### Which pressure gives Ir (fcc) the volume per atom we want

Goal: find the pressure at which the volume per atom of Ir (fcc) is 13.6 Å³, give or take 0.1 Å³. The calculations are done with PET-OMAD-S in UPET 0.3.1. Only a fixed set of settings is available for runs, namely 0, 4, 8 and 12 GPa.

The first result, at 0 GPa, is 14.0 Å³.

The value so far is too high. Since pressure lowers the volume per atom, the next setting to try is 4 GPa, and it gives 13.9 Å³.

Going further in the same direction, the run at 8 GPa gives 13.8 Å³.

The last step went the right way but not far enough, so we go further, to 12 GPa. It gives 13.6 Å³.

This is close enough to the target of 13.6 Å³, which ends the search after four runs.